The question was at which biaxial strain in the (001) plane the minimum direct gap of Si (diamond) reaches 2.50 eV, within 0.01 eV. I answered it with PW91 calculations in FLEUR. Before these calculations, I relaxed the structures with PBEsol. Only -2.25, -1.5, -0.75 and 0 % are available as settings for these runs.

At 0 %, the first result was 2.58 eV. After the first result came back too high at an end of the range, the search could only go one way. -1.5 % was next in line and returned 2.50 eV. That was close enough, so the search ended after two runs.